## Selecting one of the crystals that contain gallium by its band gap

Among 13 crystals that contain gallium, I searched for one whose band gap equals 0.7 eV to within 0.1 eV, using r2SCAN calculations in VASP 6.6.1, one candidate at a time. I took the geometries from a prior relaxation with PBE.

The following table lists the mean atomic mass of each candidate, which was known before the search.

| candidate | mean atomic mass (u) |
|---|---|
| Ta2AlGa (Cmmm) | 114.65 |
| GaAlSb2 (P-4m2) | 85.06 |
| Al3Ga2As3P2 (Imm2) | 50.71 |
| Ga4Sb2AsP (P-42m) | 78.54 |
| Mn2AlGa2 (Cmmm) | 55.26 |
| GdGaGe (P-6m2) | 99.87 |
| Al6Ga2P7N (Cm) | 33.26 |
| AlGa5Sb6 (Cm) | 92.18 |
| Al2GaInO6 (P-6m2) | 33.45 |
| Zn2Ga2O5 (P6_3/mmc) | 38.91 |
| Ga2S3 (R-3c) | 47.13 |
| Ga2Ag (P4/mmm) | 82.44 |
| ScAlGaN3 (Imm2) | 30.61 |

Among crystals that contain gallium, a higher mean atomic mass has mostly gone with a smaller band gap in earlier results, and I chose candidates accordingly.

1. The band gap of Ga2Ag, the first candidate, is 0.0 eV.
2. Since the result falls short of the target, the next candidate has a lower mean atomic mass. I took Mn2AlGa2 (55.26 u) and obtained 0.0 eV.
3. The value is below the target. Moving to a lower mean atomic mass, I calculated ScAlGaN3, whose mean atomic mass is 30.61 u, and found 2.1 eV.
4. Drawing a straight line through the two most recent results gives a mean atomic mass of roughly 47.04 u. I therefore calculated Ga2S3 (47.13 u), the nearest candidate left, and obtained 0.8 eV.

With this result, the crystal meets the target value 0.7 eV, and no further candidates were needed.